Selection of a crystal with a target defect formation energy from germanium vacancies in crystals that contain nitrogen

The question addressed here is which of 9 germanium vacancies in crystals that contain nitrogen has a defect formation energy of 9.5 eV, within 0.2 eV. The defect formation energy is calculated with PBEsol in GPAW, one candidate at a time.

For each candidate, the outward shift of the neighbours has been obtained in earlier calculations. These values are as follows.

```
candidate   crystal structure                                                                  defect  mean outward shift of neighbours (Å)
HfSiGe4N8                C2/m                              Ge vacancy (6-fold site), cell of 27 atoms                                 0.368
Ge3Sn3N8                 Imm2                              Ge vacancy (6-fold site), cell of 27 atoms                                 0.486
SiGeN2O                    Cm                                            Ge vacancy, cell of 29 atoms                                -0.098
SiGe3N4O2                  P1                              Ge vacancy (site 1 of 3), cell of 29 atoms                                 0.059
SiGe3Sn2N8                 Pm                              Ge vacancy (site 3 of 3), cell of 27 atoms                                 0.003
Si2Ge3SnN8                 C2                              Ge vacancy (site 1 of 2), cell of 27 atoms                                 0.118
Ge3N4                    P31c                              Ge vacancy (site 1 of 2), cell of 27 atoms                                 0.087
ZnGeN2                    R3m  Ge vacancy, −0.8% biaxial strain in the (0001) plane, cell of 27 atoms                                 0.260
Si3Ge3N8                 R-3m                              Ge vacancy (4-fold site), cell of 27 atoms                                 0.163
```

The choice is guided by earlier results for germanium vacancies in crystals that contain nitrogen, in which those with a larger outward shift of the neighbours mostly have a lower defect formation energy. The first crystal calculated is the Ge vacancy in HfSiGe4N8, with the result 4.4 eV. The result lies below the target. Moving to a smaller outward shift of the neighbours, the next candidate is the Ge vacancy in SiGe3Sn2N8, at 0.003 Å, and it gives 9.2 eV. Since the value is too low, a candidate with a smaller outward shift of the neighbours follows, namely the Ge vacancy in SiGeN2O with -0.098 Å. The calculation gives 10.2 eV. The search ends here without a match. Taken together with the guiding rule, the results so far place the outward shift of the neighbours of the wanted crystal between -0.098 Å and 0.003 Å, yet none of the untried candidates falls in this interval. The closest result, obtained after three runs, was that of the Ge vacancy in SiGe3Sn2N8, at 9.2 eV.